## Which of the crystals of three elements has the wanted effective electron mass

Here we look for a crystal among 10 crystals of three elements with an effective electron mass of 0.26 mₑ, within 0.02 mₑ, calculating the effective electron mass with PBEsol in VASP 6.6.1 candidate by candidate.

The table below lists the band gap of each candidate, taken from earlier calculations.

| candidate | band gap (eV) |
|---|---|
| ZnPbS2 (P-4m2) | 0.6 |
| K4SnI6 (Pbam) | 2.5 |
| MgGeN2 (P2_1/c) | 2.4 |
| LaScO3 (R32) | 3.7 |
| ScInO3 (R3) | 3.0 |
| Zr2SN2 (P6_3/mmc) | 0.5 |
| Al2InAs3 (C222) | 1.0 |
| NaScO2 (I4_1/amd) | 3.5 |
| MgZnO2 (I-42d) | 1.9 |
| MgCd3S4 (R3m) | 1.3 |

Among crystals of three elements, a larger band gap has mostly gone with a larger effective electron mass in earlier results. That is a useful guide for picking the next candidate.

1. A first calculation for LaScO3 yields an effective electron mass of 0.90 mₑ.
2. To bring the value down, a crystal with a smaller band gap is needed. MgCd3S4, with a band gap of 1.3 eV, gives 0.15 mₑ.
3. The last two results, joined by a straight line, suggest a band gap of about 1.7 eV. Next is therefore MgZnO2, at 1.9 eV, the nearest remaining candidate, giving 0.27 mₑ.

This meets the target: MgZnO2, with 0.27 mₑ, found after three runs.